Searching films with (110) faces for a given electron affinity

Among 14 films with (110) faces, one is sought whose electron affinity is 1.259 eV, within 0.200 eV. Each candidate is calculated in turn, using r2SCAN in GPAW 26.7.0. The geometry of each crystal was relaxed beforehand, using PBEsol. The following table collects known values. It lists the band gap of each candidate, as found in earlier calculations.

\begin{tabular}{lrrr}
\hline
candidate & crystal structure & film & band gap (eV) \\
\hline
TiNiGe(110) & – & 8 Å, Ge at the surface & 0.2 \\
ZnCdTe2(110) & I-42d & 11.1 Å & 2.0 \\
CsCl(110) & CsCl type & 17.2 Å & 5.3 \\
YInP2(110) & – & 8 Å, Y at the surface & 0.8 \\
RbBr(110) & rock salt & 19.4 Å & 4.5 \\
GaCuSe2(110) & I-42d & 9.9 Å & 1.3 \\
GaP(110) & zinc blende & 5.8 Å & 0.6 \\
GeSe2(110) & I-42d & 14.3 Å & 1.6 \\
RbH(110) & rock salt & 12.6 Å & 2.8 \\
Cs2PdF6(110) & Fm-3m & 6.3 Å & 2.9 \\
Ga5Sb2P3(110) & – & 10 Å, Sb at the surface & 0.1 \\
GaN(110) & zinc blende & 6.4 Å & 2.1 \\
Cs2Ga2Br3Cl3(110) & Fmm2 & 11.3 Å & 1.1 \\
InAs(110) & zinc blende & 8.6 Å & 1.2 \\
\hline
\end{tabular}

Earlier work on films with (110) faces gives a rule. A larger band gap mostly means a smaller electron affinity. The search follows this rule. The search starts with YInP2(110). It gives 3.766 eV. This is too high. So the next candidate should have a larger band gap. It is Cs2PdF6(110), with a band gap of 2.9 eV. It gives 4.670 eV. The result for Cs2PdF6(110) moved away from the target. This goes against the rule of thumb. So the band gap is not all that counts. The search goes on. To lower the result, CsCl(110) is taken next, with a larger band gap of 5.3 eV. It gives 0.426 eV. On a straight line through the last two points, the target lies at a band gap of about 4.8 eV. RbBr(110), with 4.5 eV, is nearest among those left. Its result is 1.238 eV. This crystal is the one sought. The search took four runs.